This section finds, by RPBE calculations in SIESTA, the biaxial strain in the (0001) plane at which the strain normal to the plane of Zr2CN (R-3m) comes within 0.1 % of −0.6 %. Calculations are available only at -1, -0.5, +0.5 and +1 %.

An initial calculation at +0.5 % gives −0.3 %.

The result is too high. The next setting, +1 %, was taken on the side indicated by the fact that a crystal that is stretched in a plane usually gets thinner across it. It gave −0.6 %.

This satisfies the tolerance for the target value −0.6 %, and the search ends after two runs.